## Picking out one of the crystals of space group R3m by its minimum direct gap

Which of 13 crystals of space group R3m has a minimum direct gap of 1.8 eV, within 0.2 eV? We calculate the minimum direct gap with HSE06 in VASP 6.6.1, one candidate at a time. Earlier calculations give the volume per atom of each candidate:

```
candidate	volume per atom (Å³)
ScInS2	22.8
InBN2	10.4
ZnAlPSe	21.6
CuSiBiS	23.5
ZnAl4As4S	22.3
KNbO3	12.9
MgCd3Se2S2	26.5
Zn4CdSe3S2	22.9
YAsO3	17.4
Zn2Cd2SeS3	23.5
ZnAlSbSe	26.4
Sc4ZnAs4S	26.8
ZnAlAsSe	22.9
```

For crystals of space group R3m, earlier results link a larger volume per atom to a smaller minimum direct gap in most cases. We let this steer the search.

1. We begin the search with YAsO3 and obtain 5.8 eV.
2. We need a lower value, so we choose MgCd3Se2S2, with a larger volume per atom of 26.5 Å³. Its result is 1.8 eV.

This is the crystal we are looking for, so the search stops here.